**Picking, from crystals that contain niobium, a crystal with a chosen formation energy**

Suppose a formation energy of −0.2106 eV/atom is required, within 0.0500 eV/atom. Which of 8 crystals that contain niobium provides it? We calculate candidates one at a time, using GPAW with r2SCAN.

The mean atomic mass of each candidate is already known and listed below.

\begin{tabular}{lrr}
\hline
candidate & structure & mean atomic mass (u) \\
\hline
NbWSi3Ge & Cm & 72.27 \\
Ta3NbSiC3 & Immm & 87.48 \\
SrNb2PbO6 & P4/mmm & 57.66 \\
NbV2N3 & P-6 & 39.47 \\
NbMoCN & P3m1 & 53.72 \\
Ta2Nb4AsP5 & Cm & 80.28 \\
NbW2CN2 & P3m1 & 83.44 \\
TiNbN2 & Imma & 42.20 \\
\hline
\end{tabular}

Since earlier results for crystals that contain niobium show that a higher mean atomic mass mostly comes with a higher formation energy, the mean atomic mass serves as a guide. The first candidate is NbMoCN, whose formation energy comes out as −0.6248 eV/atom. Too low, then. Next is NbWSi3Ge, whose mean atomic mass of 72.27 u is higher, and it yields −0.2926 eV/atom. A straight line through the last two results puts the target at a mean atomic mass of about 76.85 u. Of the remaining candidates, Ta2Nb4AsP5 (80.28 u) comes nearest and gives −1.0229 eV/atom. Against the rule of thumb, the result for Ta2Nb4AsP5 moved away from the target, so mean atomic mass is not all that counts. The search continues. As the value falls short of the target, the next candidate should have a higher mean atomic mass. This is Ta3NbSiC3, at 87.48 u, which gives −0.2489 eV/atom. Since this crystal meets the target, the search is complete after four runs.